Finding the share of Sr replaced by La that sets the lattice parameter a of SrSi2 (I4_1/amd)

This search finds the share of Sr replaced by La for which the lattice parameter a of SrSi2 (I4_1/amd) equals 4.4094 Å within 0.0100 Å. Calculations: MACE-MPA-0, MACE 0.3.16. The search is limited to 0, 25, 50, 75 and 100 %. Runs at other settings are not possible.

First run: 100 %, giving 4.2650 Å.
After a first run at the end of the range that came out too low, only one direction is left. 50 % gives 4.3674 Å.
The linear estimate is about 29 %. We use 25 %, the nearest setting, and obtain 4.4073 Å.
That is close enough to 4.4094 Å. The search stops after three runs.

Here are all the runs, in the order they were carried out.

```
share replaced (%)   a (Å)
100                 4.2650
50                  4.3674
25                  4.4073
```